We want to find the share of Sc replaced by In at which Sc5AlN6 (P2/m) has a bulk modulus of 213.0 GPa, within 2.0 GPa. The runs are done with PET-OMat-S+D3(BJ), using UPET 0.3.1. The calculations are limited to a fixed set of settings, namely 0, 40, 60 and 80 %, and no values in between are available.

Starting at 80 %, we find 178.0 GPa. The first run used a setting at one end of the available range, and its value came out too low. Only settings on one side remain, so the next run uses 60 %. It gives 183.8 GPa. That moved toward the target without reaching it. The next run is further on, at 0 %, and gives 212.7 GPa. That meets the tolerance, and we can stop after three runs.

It helps to have the runs side by side, so here they are in the order in which they were performed.

```
share replaced (%)  bulk modulus (GPa)
80                               178.0
60                               183.8
0                                212.7
```